The aim is to find the biaxial strain in the (110) plane at which the strain normal to the plane of Y3InC (Pm-3m) reaches 1.10 %, within 0.10 %. Calculations with r2SCAN in GPAW answer this. The set of possible settings was limited to -2.4, -1.2, +1.2 and +2.4 %.

We begin at −1.2 %. The result is 0.52 %. The value obtained so far is too low. Since a crystal that is stretched in a plane usually gets thinner across it, the search moves to −2.4 %. This run gives 1.08 %. This value meets the target of 1.10 % within the tolerance. The search is complete.